### Search over pressure for a target minimum direct gap of YAlO3 (cubic perovskite)

The aim was to find the pressure at which the minimum direct gap of YAlO3 (cubic perovskite) reached 5.471 eV, within 0.004 eV. This was answered with HSE06@PBE calculations in GPAW. Before these calculations, the structures had been relaxed with PBEsol. The set of settings was fixed in advance at 0, 5, 10, 15 and 20 GPa, so runs could be made at these values only.

The run at 5 GPa came first and gave 5.410 eV.
Too low so far. One run alone could not show the direction, and a second was made at 10 GPa, with 5.435 eV.
A straight line through the last two runs reached the target at about 17.2 GPa. The nearest setting available, 15 GPa, gave 5.450 eV.
The last two runs, joined by a straight line, met the target near 22.0 GPa. The next run used 20 GPa, as near as was available, and gave 5.469 eV.
With this the target was reached within the tolerance. The search took four runs in total.

The table below records every run in the order in which it was carried out.

| pressure (GPa) | minimum direct gap (eV) |
|---|---|
| 5 | 5.410 |
| 10 | 5.435 |
| 15 | 5.450 |
| 20 | 5.469 |